The question was at which biaxial strain in the (0001) plane MgZn2Cd3S6 (P3m1) would have a density of 4.076 g/cm³, to within 0.010 g/cm³. Calculations with PBE in VASP were used to answer it. For this question, the available settings were -2, -1, 0, +1 and +2 %, and each run used one of these values.

The first setting tried was 0 %, and the result was 4.023 g/cm³. At this point the value was too low. From physics, stretching a crystal usually lowers its density. Following this, -2 % was run next and gave 4.128 g/cm³.

From a straight line through the two most recent runs, the target lay at about -1.0 %. The next run was made at -1 %, the nearest available setting, and gave 4.074 g/cm³. This met the target of 4.076 g/cm³ within the tolerance, so the search was complete.